The aim is to find, among 8 crystals that contain protactinium, one whose shear modulus is 65.3 GPa within 3.0 GPa. Candidates are done one at a time, with PBEsol in the unnamed code. The candidates and their volumes per atom from earlier calculations are listed in the table.

| candidate | structure | volume per atom (Å³) |
|---|---|---|
| PaBaO3 | cubic perovskite | 17.51 |
| PaInRu2 | Heusler | 17.98 |
| PaPt3 | P6_3/mmc | 17.58 |
| PaN | wurtzite | 17.80 |
| PaYO4 | I4_1/amd | 12.61 |
| PaN | rock salt | 14.76 |
| PaSb2 | P4/nmm | 26.31 |
| PaN | NiAs type | 14.87 |

For crystals that contain protactinium, earlier results link volume per atom and shear modulus. A larger volume per atom usually comes with a lower shear modulus. The next candidate is chosen on this basis.

The search starts with PaN (wurtzite), whose shear modulus is 42.8 GPa. The result is below the target, so a crystal with a smaller volume per atom comes next. This is PaN (rock salt), with 14.76 Å³. Its result is 95.4 GPa. A linear estimate from the last two results gives a volume per atom of about 16.50 Å³. The nearest remaining candidate is PaBaO3, with 17.51 Å³. Its result is 21.1 GPa. Joining the last two results with a straight line gives a target volume per atom of about 15.87 Å³. Next is PaN (NiAs type), the closest left at 14.87 Å³. It gives 63.7 GPa. This crystal meets the target of 65.3 GPa. The search stops here.